Choice of the biaxial strain in the (0001) plane for a given minimum direct gap of Sc4InN5 (R-3m)

This section finds the biaxial strain in the (0001) plane that gives Sc4InN5 (R-3m) a minimum direct gap of 1.21 eV. The tolerance is 0.02 eV. PBEsol calculations in Quantum ESPRESSO are used. Calculations can be done at -3, -1.5, 0, +1.5 and +3 % only.

First run: +3 %, giving 1.49 eV. The first run was at an end of the available range, and the result came out too high. This leaves settings on one side only. The next choice is 0 %, which gives 1.33 eV. The step helped but was not enough. A run further on, at −1.5 %, gives 1.21 eV. This is within the tolerance, so the search ends.